# Locating a target formation energy among crystals that contain titanium

A formation energy of −3.40 eV/atom, to within 0.10 eV/atom, is the aim of a search among 14 crystals that contain titanium. Candidates are calculated one at a time with MACE-MPA-0 in MACE. The mean nearest-neighbour distance of each candidate is known from earlier calculations and is listed below.

```
candidate            mean nearest-neighbour distance (Å)
TiGe3N4O2 (P1)                                     1.812
Ti12TlCd2Sn (P-6m2)                                2.903
Zr2TiGeO8 (C2/m)                                   1.970
HfTi2N3 (C2/c)                                     2.154
Hf5TiC2N4 (P-3m1)                                  2.250
Ti2NbAl3 (P-3m1)                                   2.677
Ti2TaSiC2 (P3m1)                                   2.225
Ti3Co3SiGe2 (P-62m)                                2.446
TiTa3C4 (Cmmm)                                     2.209
ScTi3C4 (Cmmm)                                     2.182
BaSrZrTiO6 (Pmmm)                                  2.188
HfTiO4 (I4_1/a)                                    1.909
TiNbN2 (R-3m)                                      2.139
LiTiO2 (I4_1/amd)                                  2.065
```

It is known from earlier results for crystals that contain titanium that the formation energy is mostly higher when the mean nearest-neighbour distance is larger. The search is directed accordingly. For Ti3Co3SiGe2, taken first, the formation energy is found to be −0.68 eV/atom. This is too high, so a crystal with a smaller mean nearest-neighbour distance is taken next: HfTiO4, with 1.909 Å. It gives −3.44 eV/atom. With this result, the search is concluded. This crystal meets the target.